## Searching crystals of space group R-3c for a target longitudinal speed of sound

Which of 8 crystals of space group R-3c has a longitudinal speed of sound of 5.404 km/s, within 0.100 km/s? Candidates are calculated one at a time with MACE-MPA-0 using MACE 0.3.16. Previously calculated values of the mean nearest-neighbour distance are shown below. Each row is one candidate.

```
candidate  mean nearest-neighbour distance (Å)
Zr3N                                    2.2662
Al2O3                                   1.8726
AlInO3                                  1.9620
ScBS3                                   1.9769
AlInS3                                  2.4340
AlInSe3                                 2.5812
ZnSiO3                                  1.7081
Sc2O3                                   2.0774
```

The choice of candidate relies on earlier results for crystals of space group R-3c. In those results, the longitudinal speed of sound is mostly lower where the mean nearest-neighbour distance is larger.

1. For Sc2O3, the first candidate, the longitudinal speed of sound is 8.461 km/s.
2. The value is too high. The next crystal, AlInS3, has a larger mean nearest-neighbour distance of 2.4340 Å. The result is 5.183 km/s.
3. The result is below the target. The next candidate should have a smaller mean nearest-neighbour distance. That is Zr3N, at 2.2662 Å, which gives 5.646 km/s.

The search stops with no crystal found. To fit, a crystal would need a mean nearest-neighbour distance of at least 2.2662 Å and at most 2.4340 Å. This follows from the results of three runs and from the rule used to pick candidates. No remaining candidate has such a mean nearest-neighbour distance. The nearest value came from AlInS3, which has 5.183 km/s.